To find which of 11 crystals that contain selenium reaches a band gap of 1.1 eV within 0.2 eV, calculations with DD-r2SCANH in the unnamed code are made candidate by candidate. The structures used here had been relaxed beforehand with HSE06+D3. Already known for each candidate is the mean atomic mass, given in the following table.

```json
[
  {"candidate": "ZrSeS", "structure": "P1", "mean atomic mass (u)": 67.4},
  {"candidate": "Zr3SeS5", "structure": "R3", "mean atomic mass (u)": 57.0},
  {"candidate": "Zr3Se5S", "structure": "R3", "mean atomic mass (u)": 77.8},
  {"candidate": "Ga4Se3S", "structure": "Pm", "mean atomic mass (u)": 68.5},
  {"candidate": "ZrSe2", "structure": "CdI2 type", "mean atomic mass (u)": 83.1},
  {"candidate": "H2SeC4N", "structure": "P2_1/c", "mean atomic mass (u)": 17.9},
  {"candidate": "Ga4Se3S", "structure": "Cm", "mean atomic mass (u)": 68.5},
  {"candidate": "H4SeCN2", "structure": "P-42_1m", "mean atomic mass (u)": 15.4},
  {"candidate": "H3SeC4", "structure": "P2_1/c", "mean atomic mass (u)": 16.3},
  {"candidate": "Se2C", "structure": "P4_2/mnm", "mean atomic mass (u)": 56.7},
  {"candidate": "SeCO", "structure": "R3m", "mean atomic mass (u)": 35.7}
]
```

Among crystals that contain selenium, a higher mean atomic mass has mostly gone with a smaller band gap in earlier results, and this guides the search. The first candidate is H3SeC4, and its band gap comes out as 4.4 eV. Next, because the value is too high, comes Se2C, whose mean atomic mass of 56.7 u is higher. Its result is 4.5 eV. The result for Se2C went the wrong way, which shows that the mean atomic mass is not the only thing that counts. The search continues from here. Since the result is too high, the next candidate has a higher mean atomic mass. This is ZrSe2, at 83.1 u, and it gives 1.1 eV. The target of 1.1 eV is met by ZrSe2, which gives 1.1 eV.